# The hunt through crystals of space group P3m1 for a given minimum direct gap

The search covers 13 crystals of space group P3m1, looking for one with a minimum direct gap of 4.0 eV, within 0.1 eV. Each candidate is calculated separately with G0W0@PBE in VASP 6.6.1. These calculations start from structures that had already been relaxed with PBE.

What is known in advance is the mean atomic mass of each candidate, given in the following table.

\begin{tabular}{lr}
\hline
candidate & mean atomic mass (u) \\
\hline
SiSnC2 & 42.7 \\
Si3SnC4 & 31.4 \\
SiC2 & 17.4 \\
Si5GeC6 & 23.8 \\
Al3InN4 & 31.5 \\
ZrHfGeO6 & 48.7 \\
YScInN3 & 48.5 \\
CdPbSe2 & 119.4 \\
AlGaBN3 & 24.9 \\
InAlSb2 & 96.3 \\
RbLiSO & 35.1 \\
MgCdTe2 & 98.0 \\
ZnCdTe2 & 108.2 \\
\hline
\end{tabular}

Earlier results for crystals of space group P3m1 show that those with a higher mean atomic mass mostly have a smaller minimum direct gap. This guides the choice of the next candidate.

We begin with ZrHfGeO6. Its minimum direct gap comes out as 3.4 eV. The value is below the target, so the next choice is Si3SnC4, with a lower mean atomic mass of 31.4 u, and it gives 3.4 eV. The result is too low. Aiming higher, we pick a candidate with a lower mean atomic mass, namely SiC2 with 17.4 u, and obtain 4.0 eV. This time the value, 4.0 eV for SiC2, lies within tolerance, so the search stops after three runs.